Calculations with PBE in the unnamed plane-wave code are used to find, among 12 crystals of space group C2, a crystal whose effective hole mass equals 3.709 mₑ to within 0.100 mₑ. Only one candidate is calculated at a time.

Earlier calculations provide the band gap of every candidate, as summarised in the table below.

```
candidate,band gap (eV)
YSc4InN6,0.763
ScInGe2O7,2.764
MgSi2GeO7,3.726
Sc2TaNbO8,3.340
ZrHf2Ti4SnO16,2.808
SrCdAg4O4,0.541
YSc2Al2GaN6,1.158
SrAg4PbO4,1.808
YSc4GaN6,0.531
Ti3Se2O4,1.392
YSc4AlN6,0.306
HfSi4Ge2SnO16,3.739
```

The choice of the next candidate was guided by earlier results for crystals of space group C2, according to which the effective hole mass mostly rises with the band gap.

For YSc4AlN6, the first candidate, the effective hole mass is calculated to be 0.388 mₑ. A crystal with a larger band gap is required because the result lies below the target. HfSi4Ge2SnO16, with a band gap of 3.739 eV, is calculated next and gives 3.693 mₑ. As this value lies within the tolerance of the target, the search among the crystals was concluded with this candidate.